To find out at which pressure the mean nearest-neighbour distance of HfTaC2 (P4/mmm) equals 2.260 Å to within 0.002 Å, a series of PBE calculations was run in GPAW. Only the settings 0, 5, 10, 15 and 20 GPa were available for the runs.

A first run was made at 20 GPa and gave 2.227 Å. Physics gives a clear hint here: pressure usually brings the atoms closer together. With the value too low, the next setting to try was 10 GPa, and it produced 2.248 Å. From a linear estimate based on the last two runs, the target should be reached at about 4.3 GPa. Running at the nearest available setting, 5 GPa, gives 2.260 Å. This meets the target of 2.260 Å within the tolerance, which brought the search to an end.